### Required biaxial strain in the (0001) plane for a given band gap of AlGaIn2O6 (P-6m2)

For AlGaIn2O6 (P-6m2) I looked for the biaxial strain in the (0001) plane that gives a band gap of 1.96 eV, accepting a deviation of up to 0.03 eV. The calculations were done with LDA in GPAW 26.7.0. I can run the calculation at -4.5, -3, -1.5 and 0 % and at no other setting.

A first calculation at 0 % yields 1.91 eV. I began at one end of the available settings. The value was too low, so the only settings left to try were on one side, and I continued with −3 %. It gave 2.15 eV. Since the target falls between the values at −3 % and 0 %, I chose −1.5 %, which lies between them, and got 2.04 eV. No setting meets the target. The target of 1.96 eV lies between the results for −1.5 % and 0 %, which are neighbours, but neither is within tolerance. The closest is 0 % with 1.91 eV. A straight line between the two results reaches 1.96 eV at about −0.6 %.